# Adjustment of pressure to reach a prescribed lattice parameter c for CoSbS3 (P4mm)

For CoSbS3 (P4mm), the pressure giving a lattice parameter c of 5.20 Å within 0.01 Å is located with PBEsol calculations in SIESTA. Only 0, 2.5, 5 and 7.5 GPa are supported as settings for new runs.

The first run, at 0 GPa, gives 5.31 Å. It is known that pressure usually shortens the lattice parameters. With the current value too high, 5 GPa was therefore chosen next, and 5.09 Å was obtained.

From a straight line through the last two results, the target is expected at about 2.5 GPa. The run at 2.5 GPa, the nearest possible, gives 5.19 Å. This result lies within the tolerance of the target value, so no further runs were made.

A complete list of the runs, in chronological order, is given below.

| pressure (GPa) | c (Å) |
|---|---|
| 0 | 5.31 |
| 5 | 5.09 |
| 2.5 | 5.19 |